### Screening crystals that contain lanthanum for a target net spin moment per atom

The aim is to identify, among 16 crystals that contain lanthanum, a crystal whose net spin moment per atom is 0.352 μB within 0.030 μB. Candidates are calculated sequentially with LDA, using CP2K 2026.2. The crystal structures had been relaxed beforehand with PBEsol. The candidates and their density of states near the Fermi level, known from earlier calculations, are as follows.

| candidate | DOS within 0.2 eV of the Fermi level (states/eV per atom) |
|---|---|
| La2TiMnS6 (Fm-3m) | 0.37 |
| LaMnGe (P4/nmm) | 0.88 |
| LaCo2P2 (I4/mmm) | 0.74 |
| LaMnZn2 (P4/mmm) | 0.76 |
| LaMnPO (P4/nmm) | 0.56 |
| La2NiSnO6 (P4/mmm) | 0.15 |
| LaVO3 (cubic perovskite) | 0.53 |
| La2CoP2Se (P-6m2) | 1.01 |
| La2NiGeO6 (P4/mmm) | 0.13 |
| LaMn2Si2 (I4/mmm) | 0.62 |
| La2MnNiS6 (Fm-3m) | 0.36 |
| La2TiFeO6 (R-3) | 0.34 |
| La2NiSiO6 (P4/mmm) | 0.16 |
| LaMnSi (P4/nmm) | 0.81 |
| La2MnCrS6 (Fm-3m) | 0.33 |
| La2VMnS6 (Fm-3m) | 0.60 |

For crystals that contain lanthanum, earlier results indicate that the net spin moment per atom is mostly larger where the density of states near the Fermi level is higher. This trend is used to select the next candidate.

Starting with La2NiSnO6, the calculated net spin moment per atom is 0.065 μB.

The result is too low. The next candidate therefore has a higher density of states near the Fermi level: LaVO3, at 0.53 states/eV per atom, which gives 0.113 μB.

As the result lies below the target, LaMnZn2 is chosen next for its higher density of states near the Fermi level of 0.76 states/eV per atom. It yields 0.839 μB.

Since the value exceeds the target, the search moves to a lower density of states near the Fermi level and takes LaMnPO (0.56 states/eV per atom). Its result is 0.331 μB.

This meets the target within the tolerance, and the crystal sought is thus identified.